At which biaxial strain in the (100) plane does the in-plane stress of PtIrSi2 (P2_1/m) come to -5.143 GPa, to within 0.500 GPa? We answer this question with PET-MAD-S 1.6 calculations in UPET 0.3.1. The search is restricted to the settings at which runs can be performed, namely -1.5, -0.75, +0.75 and +1.5 %.

A first calculation at -0.75 % gives a value of -2.569 GPa.

We know from physics that more stretching needs more tensile stress. With the present value too high, the appropriate next setting is -1.5 %, and the calculation there gives -5.232 GPa.

The result therefore meets the target within the tolerance. In total, two runs were needed.